Among 13 crystals of two elements, the search looks for a volume per atom of 28.3 Å³, allowing 0.6 Å³. Each candidate is calculated separately with r2SCAN+rVV10 in VASP 6.6.1. The candidates and their known mean atomic masses:

| candidate | structure | mean atomic mass (u) |
|---|---|---|
| NbAg | R-3m | 100.39 |
| NbMo | P4/mmm | 94.43 |
| NiMo | P4/mmm | 77.32 |
| BaPd2 | cubic Laves | 116.72 |
| Ba2N | R-3m | 96.22 |
| AlPb3 | Cu3Au type | 162.15 |
| Al2Cu | P4/mmm | 39.17 |
| GaAs | zinc blende | 72.32 |
| CaIr2 | cubic Laves | 141.51 |
| SnS | rock salt | 75.38 |
| HfO2 | rutile | 70.16 |
| PdSe2 | Pa-3 | 88.12 |
| PdTe2 | Pa-3 | 120.54 |

Among crystals of two elements, a higher mean atomic mass has mostly gone with a larger volume per atom in earlier results. The search uses this as a guide.

1. Run 1: BaPd2, with a volume per atom of 21.1 Å³.
2. The result falls short of the target. Next comes AlPb3, whose mean atomic mass is higher at 162.15 u. Result: 28.2 Å³.

The search ends with this crystal.